**Locating the biaxial strain in the (001) plane that gives AlGa5N6 (Cm) a chosen band gap**

This brief seeks the biaxial strain in the (001) plane that brings the band gap of AlGa5N6 (Cm) to 1.614 eV within 0.030 eV, using PBE in Quantum ESPRESSO 7.5. The available settings are limited to -3, -1.5, 0, +1.5 and +3 %.

At 0 %, the first result is 2.088 eV.

Too high, but a single run cannot show which way to go. A second run at -1.5 % gives 2.166 eV.

Reversing direction, the next run at +1.5 % returns 1.869 eV.

Drawing a straight line through the last two results gives about +4.1 %, so the next run is at +3 %, the nearest setting. It gives 1.627 eV.

The result is close enough to the target, and no further runs are needed.